Selection of a candidate from crystals of space group Fm-3m on the basis of bulk modulus

The aim of this search is to identify, among 16 crystals of space group Fm-3m, one whose bulk modulus equals 39 GPa to within 7 GPa. Each candidate was calculated individually with SIESTA at the PBEsol level.

Each candidate's volume per atom is already known from earlier calculations, and the values are tabulated as follows.

| candidate | volume per atom (Å³) |
|---|---|
| Li3In | 17.95 |
| Li3Ge | 14.90 |
| BaGe2PbO6 | 11.91 |
| Li3Ag | 15.77 |
| Cs2SnF6 | 20.16 |
| SrHf2PbO6 | 13.86 |
| Ba2TaRuO6 | 13.10 |
| Cs2YAgCl6 | 29.55 |
| SrZr2PbO6 | 14.19 |
| K2TaNbO6 | 12.67 |
| Rb2NaYCl6 | 29.29 |
| K2PtCl6 | 24.98 |
| Ca6SiGeN2 | 21.53 |
| BaSrZr2O6 | 14.41 |
| LiMg3 | 21.21 |
| K2MgZnF6 | 13.13 |

Earlier results for crystals of space group Fm-3m show that those with a larger volume per atom mostly have a lower bulk modulus, and this trend was used to guide the choice of candidates.

We began with Li3Ag, obtaining a bulk modulus of 31 GPa.

Since the result is too low, a candidate with a smaller volume per atom was selected, namely Li3Ge (14.90 Å³), which gives 36 GPa.

This crystal meets the requirement, and no further candidates were examined.